Which of 9 crystals of three elements has a Fermi velocity of 3.0 ×10⁵ m/s, within 0.1 ×10⁵ m/s? The Fermi velocity is calculated with LDA in CP2K 2026.2, one candidate at a time. Structures used here come from an earlier relaxation with PBE+D3(BJ). Candidates listed with their known mean atomic mass:

| candidate | mean atomic mass (u) |
|---|---|
| VSeS (P3m1) | 54.0 |
| VTeSe (P3m1) | 85.8 |
| CuSnO2 (P4mm) | 53.6 |
| CoSO (P3m1) | 35.7 |
| YInCl2 (R3m) | 68.7 |
| Fe2PBr (P4mm) | 55.6 |
| In2BiSb (P4mm) | 140.1 |
| Fe2AsI (P4mm) | 78.4 |
| MoAsI (R3m) | 99.3 |

Among crystals of three elements, a higher mean atomic mass has mostly gone with a higher Fermi velocity in earlier results. The choice of the next candidate relies on this, within crystals of three elements only. A first calculation for MoAsI yields 3.5 ×10⁵ m/s. The next candidate, VTeSe, has a lower mean atomic mass of 85.8 u and gives 3.0 ×10⁵ m/s. The search stops here, since this crystal meets the target. Total: two runs.